For Al3Ga2InAs6 (Cm) we seek the biaxial strain in the (001) plane that brings its mean nearest-neighbour distance to 2.4606 Å, allowing a tolerance of 0.0009 Å. The calculations are run with PET-OMat-S+D3(BJ) in UPET. The settings at which a run can be made are -1.5, -1, -0.5 and 0 %, and none besides.

The first run, at 0 %, gives 2.4655 Å. Our value is too high at this stage. Since stretching a crystal usually moves its atoms apart, the next setting to try is −0.5 %, and it gives 2.4600 Å. The value is now close enough to 2.4606 Å, and no further runs are needed. To hit 2.4606 Å exactly, interpolation between the runs points to a setting of about −0.445 %.